## Adjusting strain along [11-20] under uniaxial stress to reach a chosen minimum direct gap in Al8Sb4AsP3 (R3m)

For Al8Sb4AsP3 (R3m), I searched for the strain along [11-20] under uniaxial stress that brings the minimum direct gap to 0.338 eV ± 0.010 eV. All runs used PBE in GPAW 26.7.0. The geometries come from a prior relaxation with PBEsol. Only the settings 0, +1, +2 and +3 % are open to me for calculations.

At 0 %, the first result was 0.407 eV. I started at the end of the available range and got a value that was too high. That leaves only the settings on one side, and I continued with +1 %, which gave 0.341 eV. The result lies within the tolerance of the target, so no further runs are needed.